I want to find the strain along [1-100] under uniaxial stress at which Ga2SeS (P-6m2) has a minimum direct gap of 1.12 eV, within 0.02 eV. For this I use PBE+D3(BJ) in GPAW. Runs are possible at -2, -1, 0, +1 and +2 %, and at no other settings.

My first calculation is at 0 %. It gives 1.04 eV. This falls short of the target. To see which way the value moves, I add a run at −1 % and get 1.13 eV. This is close enough to the target of 1.12 eV, and the search ends after two runs.